## Si3Sn (P3m1): adjusting pressure to reach a set lattice parameter c

Goal: a lattice parameter c of 6.742 Å (within 0.003 Å) for Si3Sn (P3m1), reached by changing the pressure. Calculations were done with GFN1-xTB in tblite. Calculations could be set up at 0, 1, 2 and 3 GPa and at no other settings.

Starting at 0 GPa, we obtained 6.788 Å.

Because pressure usually shortens the lattice parameters and the last result was too high, the next setting followed directly: 2 GPa. Its run gave 6.742 Å.

This was close enough to 6.742 Å, which ended the search after two runs.